Target: a density of 7.25 g/cm³ for SnO2 (rutile), within 0.03 g/cm³. Parameter: biaxial strain in the (110) plane. Method: rigid-ion Morse in LAMMPS 22 Jul 2025. Calculations are available only at the following settings: -2.4, -1.2, 0, +1.2 and +2.4 %.

Run 1 at −1.2 % gives 7.10 g/cm³. So far the value is too low. It is known that stretching a crystal usually lowers its density. The next setting is therefore −2.4 %, which gives 7.24 g/cm³. This meets the target of 7.25 g/cm³ within the tolerance, and the search stops here.